### Finding the strain along [100] under uniaxial stress that gives PbBr2 (Pnma) a chosen volume per atom

This search asks which strain along [100] under uniaxial stress gives PbBr2 (Pnma) a volume per atom of 36.31 Å³, with a tolerance of 0.04 Å³. The answer comes from a series of calculations with rev-vdW-DF2 in Quantum ESPRESSO. Only -2, -1, 0, +1 and +2 % are available as settings for the runs, and any answer must be chosen from among them.

We begin with a first run at 0 %, which gives 36.39 Å³. Since the result so far is too high and since stretching a crystal usually gives it more volume, the sensible next step is -2 %. Running it gives 35.95 Å³. Because the target is somewhere between the values at -2 % and 0 %, the next step is -1 %, which yields 36.20 Å³. The search stops at this point because the target 36.31 Å³ falls between the results of the neighbouring settings -1 % and 0 %, and both lie outside the tolerance. The closer one is 0 %, giving 36.39 Å³. Interpolating along a straight line between the two results places the target at about -0.4 %.

For reference, here are all of these runs again, in the order they were made.

```
strain (%)  volume per atom (Å³)
0                          36.39
-2                         35.95
-1                         36.20
```